This section searches 8 crystals that contain bismuth for a longitudinal speed of sound of 2.4 km/s within 0.1 km/s, calculating one candidate after another with MACE-MPA-0 in MACE 0.3.16. Earlier calculations give the following values of mean nearest-neighbour distance for the candidates.

```
candidate          mean nearest-neighbour distance (Å)
Sr2HgBi2 (Ibam)                                   3.16
Co3Bi2Te2 (C2/m)                                  2.53
ScAlBi2O6 (C2/m)                                  2.01
LiNbAgBiO6 (R3)                                   2.07
ZnSiBi2 (P4/mmm)                                  3.14
Hf4BiAsP2 (P-6m2)                                 2.64
InCu2Au2Bi (I4mm)                                 2.74
AlBiSe3 (R3c)                                     2.65
```

For crystals that contain bismuth, earlier results indicate that the longitudinal speed of sound is mostly lower where the mean nearest-neighbour distance is larger. The search uses this as a guide.

ZnSiBi2 is calculated first. Its longitudinal speed of sound is 2.6 km/s. The result exceeds the target. The next candidate has a larger mean nearest-neighbour distance: Sr2HgBi2 (3.16 Å), giving 2.5 km/s. With this result the crystal matches the target of 2.4 km/s within the tolerance, and the search stops.